The task was to set the pressure so that GaS (R-3m) had a band gap of 1.75 eV, within 0.02 eV. Calculations with r2SCAN+D3(BJ) in VASP answered it. We could run the calculations at 0, 1, 2 and 4 GPa and at no other settings.

The first run was at 0 GPa. It gave 1.98 eV. The first run sat at the edge of the available settings, and its value came out too high. That left one side to search. 2 GPa came next and gave 1.75 eV. The target was 1.75 eV, and this result fell within the tolerance. The search ended.